Using UPET and PET-OMat-S, the surface energy is calculated for candidates from a set of 9 films that contain scandium, one at a time, until a value within 0.070 J/m² of 0.649 J/m² is found. For each candidate, the mean nearest-neighbour distance from earlier calculations is as follows.

```
candidate       crystal structure    film  mean nearest-neighbour distance (Å)
ScVGe2(100)                Pmn2_1   5.6 Å                               2.5582
Sc2GaN3(10-10)              P-3m1  10.9 Å                               2.0682
YSc2InN4(100)               I-4m2   4.6 Å                               2.1906
Sc5GeTe4(100)                I4/m  18.2 Å                               2.7712
Sc5InN6(010)                 C2/m   9.7 Å                               2.1256
Sc3GaN4(100)               I4/mmm   4.5 Å                               2.1199
ScVC2(11-20)                 R-3m   4.6 Å                               2.0547
ScOF(010)                  P2_1/c   5.1 Å                               1.9673
ScPd3(111)             Cu3Au type   9.1 Å                               2.7495
```

Among films that contain scandium, a larger mean nearest-neighbour distance has mostly gone with a lower surface energy in earlier results. The next candidate is chosen on this basis. The first candidate is ScPd3(111). Its surface energy is 1.364 J/m². To lower the result, Sc5GeTe4(100) is chosen, whose mean nearest-neighbour distance is larger (2.7712 Å). Its value is 0.646 J/m². Sc5GeTe4(100) meets the target with 0.646 J/m². The search required two runs.